# Search for the biaxial strain in the (0001) plane at which Co5Cu3 (R-3m) reaches a target density

For Co5Cu3 (R-3m), the biaxial strain in the (0001) plane is varied until the density comes within 0.01 g/cm³ of 8.70 g/cm³, with each setting calculated in LAMMPS at the EAM level. Runs are possible at the following settings only: 0, +0.75, +1.5 and +2.25 %.

The initial setting is +2.25 %, for which the calculation gives 8.60 g/cm³. The next setting is +0.75 %, since the value so far is too low and stretching a crystal usually lowers its density. The run with +0.75 % returns 8.78 g/cm³. A straight line through the last two runs reaches the target at about +1.42 %. The nearest available setting, +1.5 %, is used next and gives 8.69 g/cm³. The target is thereby met within the tolerance, so no further runs are made.